This section determines the biaxial strain in the (100) plane that gives MoSbP (Cmc2_1) a mean nearest-neighbour distance of 2.4813 Å, within 0.0007 Å, from MACE-MPA-0 calculations in MACE 0.3.16. The available settings are limited to -2.4, -1.6, -0.8 and 0 %.

At 0 %, the first calculation yields 2.4831 Å. The current value is too high. Since stretching a crystal usually moves its atoms apart, the next run uses -0.8 % and gives 2.4798 Å. None of the available settings gives a result within the tolerance. The results for the neighbours -0.8 % and 0 % enclose the target of 2.4813 Å, and -0.8 % lies nearest with 2.4798 Å. Interpolating linearly between them gives roughly -0.44 % for the target.